Calculations with PBEsol in SIESTA serve to determine the strain along [010] under uniaxial stress at which Al2Ga4As3P3 (P1) reaches a band gap of 1.155 eV, within 0.020 eV. Relaxation of the structures had been done with r2SCAN in advance. The accessible settings are limited to -3, -2, -1 and 0 %, and no intermediate values can be run.

A first run at -1 % yields 1.287 eV.

Too high so far. With only one run the direction is unknown, so 0 % is tried next and gives 1.392 eV.

Using a straight line through the last two runs, the estimate is about -2.3 %. The nearest setting, -2 %, yields 1.157 eV.

The search is complete, since this value is within the tolerance.